The volume per atom of InSb (Immm) was calculated with VASP 6.6.1 at the PBEsol level for several values of the biaxial strain in the (100) plane, until a value of 26.50 Å³ was reached within 0.02 Å³. The search is limited to the values -1.5, -1, -0.5 and 0 %, at which calculations can be performed.

A value of 26.69 Å³ resulted from the initial run at 0 %. The value obtained so far was too high. Since stretching a crystal usually gives it more volume, the search moved to -1 %, which gave 26.34 Å³.

From a straight line through the two most recent points, the target is expected at about -0.54 %. The run at -0.5 %, the nearest available setting, yielded 26.49 Å³. This result agrees with the target within the tolerance, so that no further runs were required.